# Which of the crystals of space group P3m1 has the wanted volume per atom

Among 11 crystals of space group P3m1, which one has a volume per atom of 35.701 Å³, within 0.900 Å³? CHGNet 0.3.0+D3(BJ) calculations in the chgnet package are run for one candidate at a time.

For every candidate, the mean atomic mass is already known. It is listed below.

| candidate | mean atomic mass (u) |
|---|---|
| Mg2Zn3CdSe6 | 69.2 |
| Al2GaAs2P | 50.8 |
| Zn2SeS | 60.4 |
| CdI2 | 122.1 |
| ZrSnSe3S | 79.8 |
| Sc2GaN3 | 33.6 |
| In2AsP | 83.9 |
| Ga2In6Se5S3 | 82.5 |
| ZnPbI4 | 130.0 |
| MgZn5O6 | 37.3 |
| YAl2N3 | 30.8 |

The choice follows a trend seen in earlier results for crystals of space group P3m1. There, a higher mean atomic mass mostly means a larger volume per atom.

Starting with Ga2In6Se5S3 gives a volume per atom of 26.345 Å³. That is too low. So the next candidate has a higher mean atomic mass: CdI2, with 122.1 u. It gives 35.774 Å³. That matches 35.701 Å³. Search done after two runs.